Which of 11 crystals of three elements reaches a volume per atom of 10.45 Å³, within 0.50 Å³, is settled by calculation. With LDA in the unnamed code, the candidates are treated one at a time.

Before any calculation, we have the mean atomic mass of each candidate, as listed below.

| candidate | mean atomic mass (u) |
|---|---|
| Al2Ga3N5 (P3m1) | 33.3 |
| MgAl2C2 (P-3m1) | 20.5 |
| Ca2AsI (R-3m) | 70.5 |
| YRh2Si2 (I4/mmm) | 70.2 |
| SrPt4Ge12 (Im-3) | 102.3 |
| YIr2Si2 (I4/mmm) | 105.9 |
| KTaO3 (cubic perovskite) | 53.6 |
| GeCN2 (R-3m) | 28.2 |
| B2SbN (P-6m2) | 39.3 |
| SrAgO3 (cubic perovskite) | 48.7 |
| BaPtP (P2_13) | 121.1 |

Earlier results for crystals of three elements show that those with a higher mean atomic mass mostly have a larger volume per atom. This guides the choice of the next candidate. For BaPtP, the first candidate, the calculation gives a volume per atom of 22.40 Å³. Since the value is too high, the next candidate is SrAgO3, with a lower mean atomic mass of 48.7 u. Its result is 12.53 Å³. The two latest results, taken on a straight line, point to a mean atomic mass of roughly 33.4 u. We choose Al2Ga3N5, whose mean atomic mass of 33.3 u is the nearest remaining, and obtain 10.72 Å³. With this, the crystal that matches the target of 10.45 Å³ has been found.